Among 9 crystals that contain molybdenum, we seek one with a formation energy of −0.95 eV/atom, allowing a deviation of 0.07 eV/atom. Each candidate is calculated separately with PBEsol, using VASP 6.6.1.

For each candidate, the mean nearest-neighbour distance is already available from earlier calculations and is collected in the table that follows.

```
candidate         mean nearest-neighbour distance (Å)
AuMo2SbO8 (P2)                                  1.876
HfNbW2Mo2 (Imm2)                                2.781
Nb3MoO8 (C222)                                  1.984
TaNbMo6 (P4/mmm)                                2.630
MoSi (P2_13)                                    2.427
CrWMoN3 (R32)                                   2.108
Zr2TiMoSi8 (P2)                                 2.541
TiMoSi (I4_1md)                                 2.435
HfNbMo2N4 (P3m1)                                2.156
```

For crystals that contain molybdenum, earlier results show that the mean nearest-neighbour distance and the formation energy mostly rise together, with a larger mean nearest-neighbour distance usually meaning a higher formation energy. This pattern guided which candidates were tried. Calculating Zr2TiMoSi8 first yields a formation energy of −0.61 eV/atom. Since the value lies above the target, the search moves to a smaller mean nearest-neighbour distance and takes MoSi (2.427 Å), which yields −0.43 eV/atom. The result for MoSi moved away from the target, against the rule of thumb, which shows that the mean nearest-neighbour distance is not all that matters. The search continues from here. Being above the target, this calls for a smaller mean nearest-neighbour distance. The next candidate is therefore HfNbMo2N4, whose mean nearest-neighbour distance of 2.156 Å leads to −0.97 eV/atom. That result matches the target of −0.95 eV/atom, so this crystal is the one that was sought.